Aim of these runs: find the strain along [001] under uniaxial stress at which the mean nearest-neighbour distance of Rh (fcc) comes to 2.664 Å within 0.001 Å. Method: PBEsol, program: the unnamed code. I can only run the calculations at -3, -2, -1 and 0 %.

Run 1, at -2 %, gives 2.655 Å. The value so far is too low. Since stretching a crystal usually moves its atoms apart, I moved to -1 %, which gives 2.664 Å. Close enough to 2.664 Å. I stop the search after two runs.